Crystals with the rock-salt structure that contain oxygen selected by their formation energy

One by one, 11 crystals with the rock-salt structure that contain oxygen are calculated with r2SCAN in VASP 6.6.1, with the goal of finding a formation energy of -3.152 eV/atom within 0.090 eV/atom. For each candidate, the table below lists the volume per atom obtained in earlier calculations.

| candidate | volume per atom (Å³) |
|---|---|
| CuO | 9.21 |
| TaO | 11.19 |
| LaO | 17.00 |
| CdO | 13.18 |
| SrO | 17.27 |
| CaO | 13.88 |
| NdO | 15.73 |
| LiO | 7.95 |
| FeO | 9.70 |
| ZnO | 9.77 |
| MgO | 9.23 |

The choice of candidates is guided by earlier results for crystals with the rock-salt structure that contain oxygen, in which a larger volume per atom usually came with a lower formation energy.

The first candidate is MgO, and its formation energy comes out as -3.040 eV/atom. Being above the target, this result leads us to FeO, which has a larger volume per atom of 9.70 Å³. The calculation returns -1.267 eV/atom. Contrary to the expected tendency, FeO lies further from the target. The volume per atom alone does not decide the outcome, and we continue. As the value is too high, the next candidate should have a larger volume per atom. For NdO, with 15.73 Å³, the calculation gives -3.181 eV/atom. This crystal is therefore the one being looked for, and the search stops.